This memo describes a search for the biaxial strain in the (001) plane at which Mg3BN3 (P4/mmm) has a strain normal to the plane of 0.34 %, within 0.07 %. Each run is a calculation with r2SCAN in VASP. Calculations can be run only at the following settings: -2, -1, +1 and +2 %.

Starting at +1 %, the calculation gives -0.35 %. With the result too low, the choice of the next setting follows from the fact that a crystal that is stretched in a plane usually gets thinner across it. Running -2 % gives 0.76 %. From the last two runs, a linear estimate places the target near -0.9 %. The run at -1 %, the nearest available setting, gives 0.39 %. That is within the accepted range of the target, so the search finishes here.